Calculations with VASP 6.6.1 at the rVV10 level are applied to 14 crystals that contain phosphorus, one at a time, to find a crystal whose density is 2.0 g/cm³ within 0.2 g/cm³.

The following table records the mean atomic mass, already known for every candidate.

| candidate | structure | mean atomic mass (u) |
|---|---|---|
| CoPS3 | C2 | 37.22 |
| SnPBr | P3m1 | 76.53 |
| TaWMoP3 | Amm2 | 92.28 |
| MnPS4 | C2/m | 35.69 |
| Y2PF3 | Cmmm | 44.30 |
| PTeS2 | P1 | 55.67 |
| PTeH2C8F3 | P-1 | 20.91 |
| PH2SeC8F3 | P-1 | 17.67 |
| GaP | wurtzite | 50.35 |
| HfVP2 | Imm2 | 72.84 |
| Al2InP3 | P3m1 | 43.62 |
| SrPbPI | Pmm2 | 113.17 |
| BP | P6_3/mmc | 20.89 |
| Al2B2P3N | P-6m2 | 22.81 |

The choice of candidates was guided by earlier results for crystals that contain phosphorus, in which a higher mean atomic mass is mostly accompanied by a higher density.

1. The first candidate is Y2PF3, whose density comes out as 3.0 g/cm³.
2. The value lies above the target, which points to a candidate whose mean atomic mass is lower. For MnPS4, with 35.69 u, the result is 2.8 g/cm³.
3. Because the last value is too high, Al2B2P3N is chosen next for its lower mean atomic mass of 22.81 u, yielding 2.0 g/cm³.

This value matches the target of 2.0 g/cm³ within the tolerance, so this crystal is the one sought.